Finding a crystal with a wanted maximum gap near the Fermi level among chromium-doped crystals

The question was which of 13 chromium-doped crystals has a maximum gap near the Fermi level of 0.358 eV, within 0.040 eV. The maximum gap near the Fermi level had to be calculated with r2SCAN+rVV10 in the unnamed plane-wave code for one candidate at a time.

The table below lists the distance to the site's neighbours of each candidate, as known from earlier calculations.

```
candidate  crystal structure                      defect  mean distance to neighbours (Å)
MnGa2Se4                 I-4  Cr-doped, cell of 35 atoms                            2.506
Hf3N4                  I-43d  Cr-doped, cell of 28 atoms                            2.289
Ta2O5                   Cmmm  Cr-doped, cell of 28 atoms                            1.878
WSe2                P6_3/mmc  Cr-doped, cell of 24 atoms                            2.457
GaCuSe2                I-42d  Cr-doped, cell of 32 atoms                            2.515
ZnSnP2                 I-42d  Cr-doped, cell of 32 atoms                            2.315
PbSe               rock salt  Cr-doped, cell of 54 atoms                            2.782
Si                   diamond  Cr-doped, cell of 54 atoms                            2.405
MoS2                P6_3/mmc  Cr-doped, cell of 24 atoms                            2.324
Ca2VO3                  C2/m  Cr-doped, cell of 48 atoms                            2.216
CuInS2                 I-42d  Cr-doped, cell of 40 atoms                            2.424
WMo3Te7Se               P3m1  Cr-doped, cell of 48 atoms                            2.641
GaN              zinc blende  Cr-doped, cell of 54 atoms                            1.948
```

Among chromium-doped crystals, a larger distance to the site's neighbours has mostly gone together with a smaller maximum gap near the Fermi level in earlier results, and this guided the search.

I began with Cr-doped WMo3Te7Se, whose maximum gap near the Fermi level came out as 0.642 eV. As the value was too high, I moved to Cr-doped PbSe, whose distance to the site's neighbours of 2.782 Å is larger. It gave 0.385 eV. The search can stop here, as this crystal matches the target value, 0.358 eV.